### Finding the share of Br replaced by I at which Ca4SiBr4 (P-43m) reaches a set mean nearest-neighbour distance

At which share of Br replaced by I does the mean nearest-neighbour distance of Ca4SiBr4 (P-43m) reach 3.0032 Å, within 0.0070 Å? We answer this with LDA calculations in SIESTA. The settings available for the runs are 0, 25, 50, 75 and 100 %, and no others.

We start at 75 % and get 2.9596 Å. Too low so far. To learn which way to move, we add a run at 50 %, which gives 2.9306 Å. Since the step went the wrong way, we run at 100 % on the opposite side and get 2.9996 Å. This meets the target of 3.0032 Å within the tolerance. The search is complete.